A search was made for the biaxial strain in the (110) plane that brought the maximum zone-centre phonon frequency without LO shift of Ba2SnO4 (I4/mmm) to 593.2 cm⁻¹, within 2.0 cm⁻¹, using calculations with PBEsol in VASP 6.6.1. Only the settings -3, -1.5, 0, +1.5 and +3 % were accessible to the calculations.

A first calculation was carried out at 0 % and gave 605.0 cm⁻¹. This was higher than the target. A single result did not show in which direction to move, so the calculation was repeated at -3 %, which gave 629.3 cm⁻¹. A linear estimate from the last two runs placed the target near +1.5 %. The run was made at the closest available setting, +1.5 %, and gave 600.9 cm⁻¹. The last two results, joined by a straight line, pointed to roughly +2.7 %. Since +3 % was the nearest available setting, the run was made there, giving 594.5 cm⁻¹. As this was within the tolerance, the search stopped at that point.